Finding the biaxial strain in the (110) plane at which GaN (zinc blende) reaches a target volume per atom

Target: a volume per atom of 11.19 Å³ ± 0.03 Å³ for GaN (zinc blende). Runs with PBEsol in the unnamed code vary the biaxial strain in the (110) plane until the target is met. Runs are possible only at -1.2, 0, +1.2 and +2.4 %.

A run at 0 % opens the search with 11.38 Å³. The value so far is too high. Since stretching a crystal usually gives it more volume, the next run uses -1.2 %. It gives 11.18 Å³. That is within the tolerance. The search ends after two runs.